# Searching films that contain fluorine for a chosen electron affinity

Out of 17 films that contain fluorine, one with an electron affinity of 2.2 eV is sought, within 0.2 eV. Each candidate is calculated in turn with HSE06@PBE in GPAW 26.7.0. Before these calculations, the structures had been relaxed with PBEsol. Known values of the band gap, from earlier calculations, are listed for each candidate below.

```
candidate        crystal structure                    film  band gap (eV)
Mg3H2Cl2F2(100)                  –   7 Å, F at the surface          5.951
Zn3Cd2F10(001)                   –  8 Å, Cd at the surface          5.278
CsBiHF5(11-20)                   –   8 Å, H at the surface          5.519
SrCaF4(11-20)                 R-3m                   7.9 Å          7.632
BaCa2F6(10-10)               P-3m1                  14.0 Å          7.555
CaF2(010)                     Pnma                   3.6 Å          9.708
CsF(110)                 rock salt                  12.6 Å          6.199
CsBiF6(11-20)                    –   8 Å, F at the surface          5.574
BiF3(010)                     Pnma                  10.8 Å          6.065
K2GeF6(10-10)                P-3m1                  19.5 Å          8.342
MgZnHF3(110)                  Cmcm                  13.5 Å          7.133
HfNF(110)             half-Heusler                   9.1 Å          4.268
SrClF(11-20)              P6_3/mmc                   6.2 Å          6.166
SnF2(111)                 fluorite                  10.0 Å          4.142
BaSrI2F2(010)               P2_1/m                   9.1 Å          5.168
BaSrNF(11-20)                  R3m                   5.8 Å          1.214
MgCdF4(100)                   Cmmm                  13.9 Å          5.184
```

In films that contain fluorine, as earlier results show, the electron affinity mostly falls as the band gap rises: a larger band gap goes with a smaller electron affinity. This guides the search.

The first candidate is SrCaF4(11-20). Its electron affinity comes out as 0.8 eV.

The result is below the target. A crystal with a smaller band gap is next, Mg3H2Cl2F2(100) at 5.951 eV, and it gives 1.6 eV.

A straight line through the last two results reaches the target at a band gap near 4.690 eV. Next is HfNF(110), closest at 4.268 eV, which gives 1.5 eV.

For HfNF(110) the value went the wrong way, contrary to the rule of thumb. The band gap alone does not decide the outcome, and the search continues. Since the value is too low, SnF2(111) is chosen next for its smaller band gap, 4.142 eV. It gives 2.3 eV.

The result meets the target value 2.2 eV. This crystal is the one sought, found after four runs.